At which biaxial strain in the (0001) plane does the density of ZnS (P6_3mc) reach 3.830 g/cm³, within 0.010 g/cm³? This is answered here by calculations with MACE-MPA-0 in MACE. Calculations are available only at the following settings: 0, +1.5, +3 and +4.5 %.

Run one is made at 0 %. It gives 4.002 g/cm³. The value so far is too high. Since stretching a crystal usually lowers its density, the next setting to try is +1.5 %, which gives 3.918 g/cm³.

The last two results, joined by a straight line, reach the target at about +3.1 %. Taking the nearest available setting, +3 %, gives 3.836 g/cm³. Since this lies within the tolerance, the search is finished.